For SiSn (P-6m2), the aim is a mean nearest-neighbour distance of 2.4965 Å within 0.0010 Å, reached by varying the biaxial strain in the (0001) plane. The runs use TPSS in VASP. Calculations are available only at the settings -2.4, -1.6, -0.8 and 0 %.

The opening run is made at −2.4 % and gives 2.4709 Å. It is known that stretching a crystal usually moves its atoms apart. As the result so far is too low, the search moves to −0.8 %, where the value is 2.4878 Å. A linear estimate from the last two results places the target near +0.02 %. The closest setting available, 0 %, yields 2.4965 Å. This satisfies the tolerance, which concludes the search.